Tuning TiMnO3 (R-3) to a chosen maximum atomic spin moment by varying the biaxial strain in the (0001) plane

For TiMnO3 (R-3), we look for the biaxial strain in the (0001) plane at which the maximum atomic spin moment comes to 4.02 μB within 0.01 μB. All runs use PBEsol and are done in GPAW 26.7.0. Runs can be done at -4.5, -3, -1.5 and 0 %, but not at any setting in between or beyond.

At 0 %, the first result is 4.14 μB.

The first run used the setting at one end of the range, and its value came out too high. That leaves only settings on one side, so the next run uses -1.5 %. It gives 4.11 μB.

The last step went the right way but not far enough, so the next run is at -3 %, further on. It gives 4.07 μB.

A linear estimate from the last two runs points to about -4.9 %. We use -4.5 %, the nearest setting we can run, and obtain 4.02 μB.

This result is close enough, so no further runs are needed.